The problem is to find the biaxial strain in the (11-20) plane at which the volume per atom of ZnO (wurtzite) reaches 12.02 Å³, within 0.01 Å³. Calculations with PBEsol in Quantum ESPRESSO are used to answer it. Only the settings -1, 0, +1 and +2 % may be used for runs. Intermediate values are not accessible.

At 0 %, the initial run gives 11.82 Å³. Because stretching a crystal usually gives it more volume, a result that is too low tells us on which side of the current setting to look. The next run uses +2 % and yields 12.02 Å³. The result is within the tolerance, so the target of 12.02 Å³ is met and no further runs are needed.